For Mg3ZnSi2O8 (R-3m) I look for the biaxial strain in the (0001) plane at which the density comes to 3.853 g/cm³, within 0.009 g/cm³, using PBE calculations in VASP 6.6.1. I can only run the calculation at 0, +0.8, +1.6 and +2.4 %, so I will restrict the search to these settings.

The first run, at 0 %, gives 3.924 g/cm³. Since the value is too high and stretching a crystal usually lowers its density, I shift to +1.6 %. The result there is 3.837 g/cm³. One result at 0 % and one at +1.6 % enclose the target. The run at +0.8 %, between the two, gives 3.881 g/cm³. No available setting works here. The target of 3.853 g/cm³ falls between the results of the neighbours +0.8 % and +1.6 %, and neither is within the tolerance. The closest is +1.6 % at 3.837 g/cm³. Interpolating linearly, I would expect the target at roughly +1.31 %.